# Formation energy across crystals that contain molybdenum and the search for a target value

Which of these 12 crystals that contain molybdenum has a formation energy of −0.5529 eV/atom, within 0.0300 eV/atom? To find out, I calculate the formation energy for one candidate at a time with PBEsol in VASP. For every candidate the mean atomic mass is already available, as shown in the following table.

```
candidate  structure  mean atomic mass (u)
Ru3Mo          P-6m2                 99.79
KCuMoN2        P-4m2                 45.32
Al2Mo4CN       P-3m1                 57.97
Co3W2Mo3          C2                104.04
SrMoSO2       P4/mmm                 49.53
W4Mo3           I4mm                146.17
NiMo            Pmma                 77.32
MoB             Cmcm                 53.38
FeNiMo          P3m1                 70.16
NbRu4MoC6      P-6m2                 55.43
CoMoGe         P-62m                 75.84
Cr2Mo2CN3      P-6m2                 43.74
```

The choice was guided by earlier results for crystals that contain molybdenum, where those with a higher mean atomic mass mostly had a higher formation energy.

I started with W4Mo3, which gave 0.3731 eV/atom. The result lies above the target. The next candidate was Ru3Mo, with a lower mean atomic mass of 99.79 u, and it gave 0.0436 eV/atom. The value is too high, so the next choice was FeNiMo, whose mean atomic mass is lower at 70.16 u. It came out at 0.2209 eV/atom. Here the rule of thumb failed: FeNiMo moved the result away from the target. Other things besides the mean atomic mass play a part, and the search went on. Since the result is above the target, I moved to a lower mean atomic mass and took Cr2Mo2CN3 (43.74 u), which gave −0.5480 eV/atom. That matches the target of −0.5529 eV/atom within the tolerance, so this is the crystal I was looking for. It took four runs to find it.